For Sn3N4 (Fd-3m), we search for the pressure that brings the change in volume per atom to -2.9 %, allowing a deviation of 0.2 %. All runs use r2SCAN in VASP. Only the following settings are available for runs: 3, 6, 9 and 12 GPa.

The run at 12 GPa comes first and gives -5.4 %. An initial calculation at the limit of the range gave a value below the target. Only settings in one direction are therefore left, and 6 GPa follows with -2.9 %. Since this is within the tolerance, the search is finished after two runs.